For P (single layer), the biaxial strain in its plane was sought at which the mean nearest-neighbour distance equals 2.2442 Å, within 0.0020 Å. The answer was obtained from revPBE calculations in GPAW. Runs can only be carried out at the following settings: -1.6, -0.8, 0, +0.8 and +1.6 %.

The first run, at 0 %, gave 2.2348 Å. The run so far gave a value that is too low, and stretching a crystal usually moves its atoms apart. This points towards +1.6 %, which was run next and gave 2.2511 Å. The last two runs, joined by a straight line, reach the target at about +0.92 %. The run at +0.8 %, the nearest available setting, gave 2.2430 Å. This lies within the tolerance, and the search was stopped after three runs.